The target is an ionisation energy of 7.87 eV, within 0.10 eV. There are 14 films with (110) faces to choose from. Each is calculated in turn with r2SCAN in the unnamed plane-wave code. For each candidate, earlier calculations provide the mean nearest-neighbour distance. These values are given in the table.

```
candidate,crystal structure,film,mean nearest-neighbour distance (Å)
PdAsSe(110),P2_13,4.3 Å,2.40
LuVO4(110),I4_1/amd,7.5 Å,1.79
SnSiO4(110),C222_1,15.3 Å,1.68
Si4GeC(110),P-1,9.2 Å,2.02
ZnMoO4(110),P2/c,10.8 Å,1.82
GeO2(110),rutile,12.5 Å,1.84
HfO2(110),P4_2/mnm,13.8 Å,2.01
NiMoO4(110),Cmcm,14.1 Å,1.79
ScN(110),zinc blende,5.1 Å,2.04
Mg5Zn5Te6S4(110),–,"11 Å, S at the surface",2.49
ZnBeTe2(110),I-42d,6.2 Å,2.44
TiO2(110),P4_2/mnm,6.5 Å,1.85
CdSe(110),zinc blende,11.0 Å,2.61
Cs2SiF6(110),Fm-3m,12.5 Å,2.00
```

Among films with (110) faces, a larger mean nearest-neighbour distance mostly goes with a lower ionisation energy. This follows from earlier results and guides the search.

We start with SnSiO4(110), which gives 8.67 eV. Too high. A crystal with a larger mean nearest-neighbour distance is next. ZnMoO4(110) has 1.82 Å and gives 8.37 eV. A straight line through the last two points suggests a mean nearest-neighbour distance of about 2.05 Å. The candidate left that comes nearest is ScN(110), with 2.04 Å. It gives 3.57 eV. A linear estimate from the last two results gives a mean nearest-neighbour distance of about 1.84 Å. The closest remaining candidate is GeO2(110), at 1.84 Å. It gives 8.27 eV. By a linear estimate, the target needs a mean nearest-neighbour distance of about 1.86 Å. Among the remaining crystals, TiO2(110) is closest at 1.85 Å. Its result is 7.82 eV. This crystal is the one we looked for. The search ends here.